### The share of Pd replaced by Cu at which Pd (fcc) attains a prescribed bulk modulus

For Pd (fcc), the share of Pd replaced by Cu is sought at which the bulk modulus equals 172.3 GPa within a tolerance of 2.0 GPa. The calculations use PBEsol in VASP. At settings other than 0, 25, 50, 75 and 100 %, no runs could be done.

The calculation at 50 % serves as a starting point and gives 184.3 GPa.
Being too high, the result calls for a change of setting whose direction is not yet known. The run at 25 % gives 195.0 GPa.
Drawing a straight line through the two most recent results gives an estimate of about 78 %. At the nearest available setting, 75 %, the value is 177.1 GPa.
A linear estimate from the last two results places the target near 88 %. The run is made at 100 %, the closest available setting, and yields 165.7 GPa.
The search ends without a setting that satisfies the tolerance. The results for 75 % and 100 %, which are neighbours in the available range, enclose the target of 172.3 GPa. The closer one belongs to 75 % and equals 177.1 GPa. The linear estimate for the target is 86 %.